## Selecting from crystals of two elements by minimum direct gap

We look among 14 crystals of two elements for one whose minimum direct gap equals 1.15 eV to within 0.10 eV. Each candidate in turn receives an r2SCAN+rVV10 calculation in VASP. Before these calculations, we relax the crystal structures with r2SCAN+D3(BJ). Before any calculation, we have the mean atomic mass of every candidate, as follows.

<table>
<tr><th>candidate</th><th>structure</th><th>mean atomic mass (u)</th></tr>
<tr><td>SnCl4</td><td>P2/c</td><td>52.1</td></tr>
<tr><td>Tl2O</td><td>R-3m</td><td>141.6</td></tr>
<tr><td>MoS2</td><td>P6_3/mmc</td><td>53.4</td></tr>
<tr><td>RuS2</td><td>Pnnm</td><td>55.1</td></tr>
<tr><td>GaSe</td><td>P6_3mc</td><td>74.3</td></tr>
<tr><td>In2S3</td><td>Cmc2_1</td><td>65.2</td></tr>
<tr><td>WSe3</td><td>P4/ncc</td><td>105.2</td></tr>
<tr><td>InTe</td><td>P-6m2</td><td>121.2</td></tr>
<tr><td>CS2</td><td>Pbcn</td><td>25.4</td></tr>
<tr><td>NbBr4</td><td>C2/m</td><td>82.5</td></tr>
<tr><td>SnF4</td><td>C2/c</td><td>38.9</td></tr>
<tr><td>WSe3</td><td>P4/mbm</td><td>105.2</td></tr>
<tr><td>Ga2S3</td><td>R-3m</td><td>47.1</td></tr>
<tr><td>ZrSe2</td><td>Pca2_1</td><td>83.1</td></tr>
</table>

The choice of the next candidate follows a trend seen in earlier results for crystals of two elements: a higher mean atomic mass mostly comes with a smaller minimum direct gap.

A first calculation, for GaSe, returns 1.39 eV. This result is too high, so we turn to a crystal with a higher mean atomic mass: NbBr4, whose mean atomic mass is 82.5 u. It gives 1.08 eV. This crystal matches the target 1.15 eV and ends the search after two runs.